Goal: a density of 4.208 g/cm³ (tolerance 0.010 g/cm³) for AlIn3P4 (P-43m), by adjusting the biaxial strain in the (001) plane. Method: SevenNet-0 in SevenNet. My runs are restricted to a fixed set of settings, namely -2.4, -1.2, 0, +1.2 and +2.4 %.

The first run, at 0 %, gave 4.127 g/cm³.

At this point the result is too low. I know that stretching a crystal usually lowers its density, so the next setting to try is -2.4 %. It gave 4.235 g/cm³.

The results at -2.4 % and 0 % enclose the target. A run at -1.2 % gave 4.180 g/cm³.

This search stops without a setting that meets the tolerance. The target of 4.208 g/cm³ falls between the results of the adjacent settings -2.4 % and -1.2 %, and neither is close enough. The best available is -2.4 %, which gave 4.235 g/cm³. A linear estimate between them places the target at about -1.8 %.

Below I list the complete set of runs described so far, ordered as they were made.

```
strain (%),density (g/cm³)
0,4.127
-2.4,4.235
-1.2,4.180
```